## Finding the pressure that gives AlB2P3 (Cmcm) a set lattice parameter b

The pressure is sought at which the lattice parameter b of AlB2P3 (Cmcm) comes to 18.3237 Å (tolerance 0.0050 Å). Method: rev-vdW-DF2 in VASP. The calculations can be run at 0, 1.5, 3 and 6 GPa and at no other setting.

Start at 6 GPa, which gives 18.2222 Å. So far the value is too low, and pressure usually shortens the lattice parameters. This points to 1.5 GPa, giving 18.2864 Å.

A straight line through the last two runs reaches the target near −1.1 GPa. The nearest available setting, 0 GPa, gives 18.3253 Å. The target of 18.3237 Å is met within the tolerance, and the search stops here.